Calculations with r2SCAN in the unnamed plane-wave code are carried out at several settings of share of Ta replaced by V in order to determine where the formation energy of Ta2O5 (C2/c) reaches -3.08 eV/atom, within 0.03 eV/atom. Calculations are available only at the following settings: 0, 25, 50, 75 and 100 %.

At 75 %, the starting point, the calculation returns -2.59 eV/atom. Being above the target, this result calls for a second run to show the direction of change. At 100 %, the value is -2.43 eV/atom. The previous step increased the distance to the target, so the search continues on the other side at 50 %, with the result -2.74 eV/atom. The change was in the correct direction but insufficient. Continuing to 25 % gives -2.91 eV/atom. Moving in the same direction as before, the next run is made at 0 %. It gives -3.09 eV/atom. This result is within the tolerance, and the search ends after five runs.